## Finding the biaxial strain in the (0001) plane that gives MoSeS (P-6m2) a chosen mean nearest-neighbour distance

The question is at which biaxial strain in the (0001) plane the mean nearest-neighbour distance of MoSeS (P-6m2) reaches 2.4534 Å, within 0.0010 Å. Calculations with LDA in GPAW are used to answer it. No settings other than -2, -1, 0, +1 and +2 % can be run.

A first run at −2 % gives 2.4284 Å. The value so far is too low. It is known that stretching a crystal usually moves its atoms apart. The next run therefore uses 0 %, which gives 2.4402 Å. A straight line through the last two runs reaches the target at about +2.2 %. The nearest available setting is +2 %, which gives 2.4536 Å. With this value the target is reached within the tolerance. The search is complete.